The question is which of 11 crystals of space group Pmmm that contain platinum reaches a maximum atomic spin moment of 2.976 μB, within 0.060 μB. I compute the candidates one by one with LDA in VASP.

I list below the mean nearest-neighbour distance of each candidate, as known from earlier calculations.

```
candidate   mean nearest-neighbour distance (Å)
CrFeNi4Pt2                                2.530
FeNi4PdPt2                                2.511
Fe5Co6Pt                                  2.383
FeCoNi4Pt2                                2.529
Co2NiPt                                   2.404
TiFeNi4Pt2                                2.543
FeNi2Pt                                   2.462
MnFeCo3Pt3                                2.522
MnFe2Ni8Pt                                2.437
CoNiCuPt                                  2.529
MnFeNi4Pt2                                2.532
```

I chose candidates with this in mind: among crystals of space group Pmmm that contain platinum, earlier results show that the maximum atomic spin moment is mostly larger where the mean nearest-neighbour distance is larger.

1. CoNiCuPt comes first, and its maximum atomic spin moment is 1.540 μB.
2. To bring the value up, I pick TiFeNi4Pt2, with a larger mean nearest-neighbour distance (2.543 Å), and get 2.950 μB.

This is the crystal I was looking for.